Our goal is a defect formation energy of 0.6 eV, within 0.1 eV, among 9 lithium vacancies. We run PBEsol in VASP 6.6.1 on one candidate at a time.

Here are the outward shifts of the neighbours of the candidates, all from earlier calculations.

| candidate | crystal structure | defect | mean outward shift of neighbours (Å) |
|---|---|---|---|
| LiCoO2 | R-3m | Li vacancy, cell of 27 atoms | 0.05 |
| LiMnO2 | Fddd | Li vacancy, cell of 31 atoms | 0.14 |
| LiAlH4 | I4_1/a | Li vacancy, cell of 59 atoms | 0.03 |
| Li16TaNbP8O | R3 | Li vacancy (site 3 of 8), cell of 26 atoms | 0.19 |
| Li2CdGe2Sn | R3m | Li vacancy (10-fold site), cell of 23 atoms | −0.02 |
| LiGa2Pd | Heusler | Li vacancy, cell of 31 atoms | −0.11 |
| LiGa2Cd | P2/m | Li vacancy (site 2 of 2), cell of 23 atoms | −0.06 |
| Li11Mg | P-6m2 | Li vacancy (site 3 of 6), cell of 47 atoms | −0.02 |
| LiIn | CsCl type | Li vacancy, cell of 31 atoms | −0.14 |

Earlier results for lithium vacancies show that those with a larger outward shift of the neighbours mostly have a higher defect formation energy. We use this to guide the choice.

1. The search begins with the Li vacancy in LiGa2Cd. Its defect formation energy is 0.8 eV.
2. Too high. We pick the Li vacancy in LiGa2Pd, whose outward shift of the neighbours is smaller at −0.11 Å, and obtain 0.6 eV.

That matches the target within the tolerance, and the search ends with this crystal.